**A crystal with a specified bulk modulus from among crystals that contain copper**

Calculations with UPET at the PET-OMat-S level were carried out candidate by candidate to find which of 11 crystals that contain copper has a bulk modulus of 125.89 GPa within 5.00 GPa.

The following table collects the formation energies of the candidates, which are known from earlier calculations.

| candidate | formation energy (eV/atom) |
|---|---|
| CuPtIr (half-Heusler) | 0.557 |
| CuAg (Pmmn) | 0.119 |
| CoNi2Cu (C2/m) | 0.055 |
| CuSn (NiAs type) | -0.020 |
| Li2InCu (Heusler) | -0.142 |
| Mn2FeCuSb2 (R3m) | 0.050 |
| Al4NiCu3 (P4/mmm) | -0.304 |
| CoCu4 (C2/m) | 0.096 |
| Cu7Rh (P-6m2) | 0.227 |
| TiTaCu (P4/nmm) | -0.067 |
| Cu4W (I4/m) | 0.388 |

Earlier results for crystals that contain copper show that those with a higher formation energy mostly have a higher bulk modulus. This guides the choice among the candidates.

A first calculation for CuPtIr gives 191.99 GPa. The value lies above the target, and the next candidate, Cu7Rh, has a lower formation energy of 0.227 eV/atom. It yields 130.00 GPa. With 130.00 GPa, Cu7Rh meets the target of 125.89 GPa, after two runs.